### Adjusting strain along [0001] under uniaxial stress to reach a target minimum optical phonon frequency in HfN (NiAs type)

This entry records a search for the strain along [0001] under uniaxial stress at which HfN (NiAs type) has a minimum optical phonon frequency of 130.0 cm⁻¹, to within 0.4 cm⁻¹. All runs use PBE in VASP. No settings other than -1.6, -0.8, 0, +0.8 and +1.6 % could be computed in this series.

At -0.8 %, the result was 137.2 cm⁻¹.

The value exceeds the target, and one run alone does not indicate the direction. A second run at 0 % gave 135.1 cm⁻¹.

A straight line through the last two runs reaches the target at about +1.94 %. The nearest available setting, +1.6 %, gave 130.1 cm⁻¹.

The target is reached at +1.6 %, with 130.1 cm⁻¹, after three runs.